Calculations with LDA in VASP 6.6.1 were made for one candidate after another, to find among 13 crystals that contain indium one with a band gap of 2.367 eV within 0.040 eV.

Before the search, the mean nearest-neighbour distance of each candidate was known from earlier calculations. The values were these.

\begin{tabular}{lrr}
\hline
candidate & structure & mean nearest-neighbour distance (Å) \\
\hline
Ga3InO6 & R3 & 1.94 \\
ZrInNi2 & P6\_3/mmc & 2.54 \\
AlIn3Sb3N & R3m & 2.31 \\
InSbSe3 & R3m & 2.74 \\
AlGa6InAs6P2 & Cm & 2.40 \\
InAuSn & Cm & 2.82 \\
YInAg2Se4 & I-4 & 2.59 \\
InAlN2 & P-6m2 & 2.04 \\
Sc4InN5 & R-3m & 2.23 \\
InNiSn & Cm & 2.61 \\
Sc2Al2InN5 & C2/m & 2.10 \\
YSc2In2N5 & R3m & 2.28 \\
LaIn2 & P6\_3/mmc & 3.02 \\
\hline
\end{tabular}

In earlier results for crystals that contain indium, those with a larger mean nearest-neighbour distance had mostly shown a smaller band gap. The candidates were selected on this basis.

Calculation began with Sc4InN5, whose band gap came out at 0.308 eV. Since the value was below the target, the search moved to a smaller mean nearest-neighbour distance with Ga3InO6, at 1.94 Å, which gave 2.378 eV. This crystal was the one sought, and no further candidates were examined.